At which strain along [0001] under uniaxial stress does the isotopically pure lattice thermal conductivity at 300 K of GaAlAs2 (P3m1) reach 30.1 W/(m K), within 0.1 W/(m K)? This was determined by PBEsol calculations in GPAW 26.7.0. Calculations are available only at 0, +1.2, +2.4 and +3.6 %.

A first calculation at 0 % gives a value of 32.9 W/(m K). The value from the first run, taken at an end of the range, was too high. Since the search cannot go further in that direction, it proceeds to +1.2 %, where the value is 32.3 W/(m K). The previous step approached the target without reaching it. A run further along, at +2.4 %, gives 31.4 W/(m K). Fitting a straight line to the two most recent points suggests about +4.1 %. The closest setting that can be used is +3.6 %, where the result is 30.1 W/(m K). As this lies within the tolerance around the target value, 30.1 W/(m K), the search stops here after four runs.